Selecting one of the point defects in crystals that contain aluminium by its maximum gap near the Fermi level

This experiment searches 8 point defects in crystals that contain aluminium for a maximum gap near the Fermi level of 2.0 eV, with a tolerance of 0.1 eV. The maximum gap near the Fermi level of each candidate is obtained separately with PBEsol in VASP. For each candidate, the distance to the site's neighbours is already available from previous calculations, as follows.

| candidate | crystal structure | defect | mean distance to neighbours (Å) |
|---|---|---|---|
| Al2GaIn2P5 | R3m | S-doped, cell of 30 atoms | 2.480 |
| Al2GaInAs3P | Amm2 | Hg-doped, cell of 32 atoms | 2.581 |
| Al5GaN6 | P3m1 | Sc-doped, cell of 48 atoms | 2.031 |
| Sc4AlN5 | I4/m | Sn-doped, cell of 30 atoms | 2.214 |
| ScAlN2 | P-3m1 | Cd-doped, cell of 48 atoms | 2.245 |
| AlCuO2 | P6_3/mmc | Mg-doped, −1% biaxial strain in the (0001) plane, cell of 32 atoms | 1.981 |
| AlGa2AsP2 | P3m1 | Si-doped, cell of 24 atoms | 2.355 |
| Al3As2P | P3m1 | S-doped, cell of 24 atoms | 2.459 |

Earlier results for point defects in crystals that contain aluminium show that those with a larger distance to the site's neighbours mostly have a smaller maximum gap near the Fermi level. This guides the choice of candidates.

First to be calculated is S-doped Al2GaIn2P5, with 0.6 eV. Since the value lies below the target, Sn-doped Sc4AlN5 is chosen for its smaller distance to the site's neighbours of 2.214 Å. Its result is 0.5 eV. Against the rule of thumb, Sn-doped Sc4AlN5 lies further from the target than before. The distance to the site's neighbours evidently does not decide the matter alone, and the search goes on. Since the value lies below the target, Mg-doped AlCuO2 is chosen for its smaller distance to the site's neighbours of 1.981 Å. Its result is 2.0 eV. This is the crystal that was sought, and the search ends.